We searched 10 films that contain tellurium for a crystal whose surface energy equals 0.084 J/m² to within 0.020 J/m², calculating one candidate at a time with PET-OMat-S in UPET 0.3.1.

Previously calculated values of the mean nearest-neighbour distance for the candidates are summarised below.

| candidate | crystal structure | film | mean nearest-neighbour distance (Å) |
|---|---|---|---|
| InTe(101) | I4/mcm | 5.5 Å | 2.944 |
| ZnFeTe2(11-20) | P-3m1 | 8.3 Å | 2.556 |
| ZnCdHgTe3(100) | Imm2 | 9.0 Å | 2.735 |
| NiTeSe(11-20) | P3m1 | 9.3 Å | 2.397 |
| Fe2TeO6(001) | P4_2/mnm | 13.4 Å | 1.956 |
| FeTeS(100) | Pmn2_1 | 5.4 Å | 2.233 |
| RbKLa2Te4(010) | C2/m | 4.7 Å | 3.204 |
| Zn6TeSe3S2(100) | C2 | 11.9 Å | 2.390 |
| Cd3HgTe4(010) | Cm | 6.9 Å | 2.813 |
| Cu2GeTeS2(100) | Imm2 | 7.8 Å | 2.305 |

The choice was guided by earlier results for films that contain tellurium, in which a larger mean nearest-neighbour distance mostly went with a lower surface energy.

1. The initial candidate, NiTeSe(11-20), gave a surface energy of 0.597 J/m².
2. The result was too high, so a crystal with a larger mean nearest-neighbour distance was chosen next: InTe(101), with a mean nearest-neighbour distance of 2.944 Å. It gave 0.095 J/m².

This matched the target of 0.084 J/m² within the tolerance, so this crystal was the one being looked for.